### Finding a prescribed Young's modulus within crystals of four elements

We look among 11 crystals of four elements for one with a Young's modulus of 270 GPa, within 8 GPa. The candidates are calculated one after the other with MACE-MPA-0+D3(BJ), using MACE.

The table below lists the volume per atom of each candidate, taken from earlier calculations.

```
candidate	volume per atom (Å³)
Sr2TiPbO6 (Fm-3m)	13.62
GaInCu2O4 (P-3m1)	12.64
Zn4Si3GeAs8 (P-4)	21.78
ScAl2GaO6 (R3)	9.61
Ba2TiPbO6 (Amm2)	14.84
CaTi3Pb2O9 (P4mm)	12.40
Y2Sc3GaN6 (Cm)	12.12
Sr2ZrSnO6 (Amm2)	14.07
CaHfAl2O6 (P4/mmm)	9.77
SrTi2B2O7 (R32)	15.81
TiZn2GeO6 (R3)	10.30
```

The choice is guided by earlier results for crystals of four elements, in which those with a larger volume per atom mostly have a lower Young's modulus.

The first candidate is SrTi2B2O7, whose Young's modulus comes out as 37 GPa. The result is below the target. We therefore move to a smaller volume per atom and take ScAl2GaO6 (9.61 Å³), which gives 267 GPa. This crystal is therefore the one we were looking for, and no further candidates need checking.